## Share of Ta replaced by Mo required for a given lattice parameter c of TaNb (CsCl type)

At what share of Ta replaced by Mo does TaNb (CsCl type) have a lattice parameter c of 5.530 Å, within 0.008 Å? Calculations with PBEsol in GPAW 26.7.0 answer this. The data cover the settings 0, 33.3, 66.7 and 100 % and no others.

The search begins at 0 %, with a result of 5.663 Å. Too high a value at the very first setting, which lies at one end of the range, leaves settings on one side only. Of these, 66.7 % is tried next and gives 5.532 Å. Here the result is close enough to 5.530 Å to fall within the tolerance, which ends the search.